# Finding the share of S replaced by Se that gives ZnS (zinc blende) the wanted electronic permittivity

This page tracks a search: what share of S replaced by Se brings the electronic permittivity of ZnS (zinc blende) to 7.11, to within 0.05? The calculations use LDA in VASP. Only 0, 25, 50 and 75 % are available as settings for the runs.

We start at 25 % and get 6.44. The value is too low. With only one run we cannot tell the direction, so a second run at 50 % follows and gives 6.77. A straight line through the last two points meets the target at roughly 76 %. At 75 %, the nearest setting, we get 7.13. With this result inside the tolerance, the search is complete.